### Finding the pressure that gives Sc2Ge2O7 (C2/m) the wanted lattice parameter b

This section asks which pressure gives Sc2Ge2O7 (C2/m) a lattice parameter b of 8.559 Å, within 0.030 Å. Each run is a CHGNet 0.3.0+D3(BJ) calculation in the chgnet package. Runs are only possible at the following settings: 0, 3, 6, 9 and 12 GPa.

The first run, at 0 GPa, gives 8.692 Å. So far the value is too high. Since pressure usually shortens the lattice parameters, the next run moves to the side that this points to, with 3 GPa, and gives 8.565 Å. That is within the tolerance, so the search stops here.